## The volume per atom of HfSeS (C2/m) as a function of pressure

At what pressure does the volume per atom of HfSeS (C2/m) reach 22.14 Å³ within 0.10 Å³? Runs with PBE+D3(BJ) in VASP settle this. Calculations are available only at 0, 1.5, 3, 4.5 and 6 GPa, so the answer must be chosen from these settings.

Starting at 0 GPa gives 23.03 Å³. It is known that pressure lowers the volume per atom. The present value is too high, so the search moves to 3 GPa and obtains 21.48 Å³. A straight line through the last two runs reaches the target near 1.7 GPa. The nearest available setting, 1.5 GPa, gives 22.14 Å³. The result is within the tolerance, which ends the search after three runs.